The aim is to find the biaxial strain in the (001) plane at which the density of TiS3 (P2_1/m) equals 3.45 g/cm³ to within 0.01 g/cm³. Calculations were performed with PBE+D3(BJ) in VASP. Within this data set, the setting takes the values -1.5, -1, -0.5 and 0 % only.

Starting at 0 %, the calculation gives 3.37 g/cm³.

The value obtained so far is too low, and stretching a crystal usually lowers its density. The search therefore moved to -1 %, where the result is 3.42 g/cm³.

A linear estimate based on the last two runs gives about -1.60 %. Of the available settings, -1.5 % is closest. It yields 3.45 g/cm³.

This meets the target within the tolerance, so the search terminates.